Finding the biaxial strain in the (001) plane that gives ScInN2 (P-4m2) a chosen volume per atom

At what biaxial strain in the (001) plane does the volume per atom of ScInN2 (P-4m2) come to 14.639 Å³, within 0.010 Å³? I answered this with LDA calculations in CP2K. In practice, runs were possible at the following settings and no others: -2, -1, 0, +1 and +2 %.

At -2 %, the first calculation gives 14.342 Å³. It is known that stretching a crystal usually gives it more volume. As the result up to this point was too low, this pointed towards -1 %, which gave 14.438 Å³. The last two runs, joined by a straight line, point to about +1.1 %. At +1 %, the closest setting to that, the value is 14.587 Å³. A straight line through the last two runs reaches the target at about +1.7 %. The nearest available setting is +2 %, which gives 14.636 Å³. This is close enough to 14.639 Å³ to meet the tolerance, and so the search ended.